Searching crystals of space group Pnma for a wanted band gap

Question: which of these 8 crystals of space group Pnma reaches a band gap of 4.632 eV, within 0.200 eV? We answer it with r2SCAN+D3(BJ)-ATM in the unnamed code, one candidate per run. The table below shows the formation energy for each candidate. These values come from earlier calculations.

| candidate | formation energy (eV/atom) |
|---|---|
| LaTiO3 | -3.5581 |
| MoTeSe | -0.5154 |
| LaLuS3 | -2.5412 |
| SrHfO3 | -3.6962 |
| AgSbS | -0.1542 |
| ZrS2 | -1.7672 |
| LaLuO3 | -3.8281 |
| LaLuSe3 | -2.2511 |

Earlier results for crystals of space group Pnma show a pattern. Those with a higher formation energy mostly have a smaller band gap. This guides our choice.

For LaLuSe3, the first candidate, the band gap is 2.193 eV. The result is too low, so we go to a lower formation energy. The next candidate is LaLuO3 (formation energy -3.8281 eV/atom). We get 4.646 eV. So this crystal is the one we wanted. We stop.